The question here is at which biaxial strain in the (0001) plane the mean nearest-neighbour distance of In6Sb2As3P (P3m1) reaches 2.875 Å, within 0.002 Å. Calculations with PBE in the unnamed code are used to answer it. Calculations are available only at the following settings: -2.4, -1.2, 0, +1.2 and +2.4 %.

A first calculation at 0 % yields 2.862 Å.

The value so far is too low. Since stretching a crystal usually moves its atoms apart, the next setting to try is +1.2 %, which gives 2.874 Å. This is within the tolerance, so the search ends here after two runs.